To find the strain along [100] under uniaxial stress at which the maximum zone-centre phonon frequency without LO shift of TiNbAl6 (Cmmm) comes to 381 cm⁻¹ (within 1 cm⁻¹), I did a series of PBE calculations with the unnamed plane-wave code. For the setting itself, the options are limited to -1.5, -1, -0.5 and 0 %.

At 0 %, the first result was 374 cm⁻¹. After the first result came back too low at an end of the range, the search could only go one way. −0.5 % was next in line and returned 381 cm⁻¹. This lands close enough to the target of 381 cm⁻¹, and the search ended after two runs.